The task here is to find the strain along [110] under uniaxial stress that brings the density of HfTiNbN3 (I4mm) to 9.46 g/cm³, with a tolerance of 0.01 g/cm³. The answer comes from calculations with PBEsol using GPAW 26.7.0. Calculations are available only at the following settings: -0.5, 0, +0.5 and +1 %.

The first run, at -0.5 %, gives 9.52 g/cm³. The value so far is too high. Since stretching a crystal usually lowers its density, the next setting should lie on the side this indicates, so we try 0 %. It gives 9.49 g/cm³. From a straight line through the two most recent results, the target lies at about +0.50 %. So the next run is at +0.5 %, the nearest available setting. It gives 9.46 g/cm³. This lies close enough to the target, and we stop here.